Which of 12 crystals of space group Pbam has a minimum direct gap of 1.543 eV, within 0.100 eV? We calculated the minimum direct gap one candidate at a time with PBE in VASP 6.6.1.

From earlier calculations, the candidates have the following values of formation energy.

| candidate | formation energy (eV/atom) |
|---|---|
| Mg2SnO4 | -2.25 |
| Nb2Pd3S8 | -0.72 |
| Sr2ZrO4 | -3.13 |
| Ca2PbO4 | -2.16 |
| Ta2O5 | -2.80 |
| Ca2HfO4 | -3.28 |
| Ba2PbO4 | -1.97 |
| Zn2SnO4 | -1.49 |
| Nb2Pd3Te8 | -0.42 |
| HfCd2O4 | -2.07 |
| V2O5 | -2.27 |
| Ca2GeO4 | -2.45 |

In earlier results for crystals of space group Pbam, the minimum direct gap was mostly smaller where the formation energy was higher. The search uses this as a guide.

For Ca2HfO4, the first candidate, the minimum direct gap is 3.852 eV. Too high, so a higher formation energy was needed next. Zn2SnO4, with a formation energy of -1.49 eV/atom, yields 1.127 eV. A straight line through the last two results puts the target at a formation energy of about -1.76 eV/atom. Of the remaining candidates, Ba2PbO4 (-1.97 eV/atom) comes nearest, and it gives 1.475 eV. The result falls within the tolerance, so this is the crystal the search was looking for.